# Finding the share of Cd replaced by Co that gives CdO (rock salt) a desired density of states near the Fermi level

The question here is at which share of Cd replaced by Co the density of states near the Fermi level of CdO (rock salt) reaches 1.52 states/eV per atom, within 0.06 states/eV per atom. Calculations with WC in FLEUR are used to answer it. All structures were first relaxed with PBEsol and then used as they were. Calculations are available only at the following settings: 0, 25, 50, 75 and 100 %.

Starting at 25 %, the result is 0.53 states/eV per atom. That falls short of the target. To learn which direction helps, we make a second run at 50 %, which gives 0.86 states/eV per atom.

From a linear estimate based on the last two runs, the target should be reached near 100 %. The closest setting we can use is 100 %, and it yields 1.51 states/eV per atom. That is close enough to the target of 1.52 states/eV per atom, and the search stops.